Dependence of the Poisson's ratio of Si (diamond) on the share of Si replaced by C

For Si (diamond), the share of Si replaced by C is varied until the calculated Poisson's ratio equals 0.072 within 0.007. All runs use revPBE in ABINIT 10.8.3. Calculations are available only at the settings 0, 62.5, 75 and 100 %.

Starting at 0 %, the calculation produces 0.209. First run: extreme setting, value too high. Only the settings on one side remain, so 75 % comes next. Result: 0.138. The last step went in the right direction but not far enough, so the next run is made further on, at 100 %. It gives 0.072. This meets the target of 0.072 within the tolerance, and the search concludes after three runs.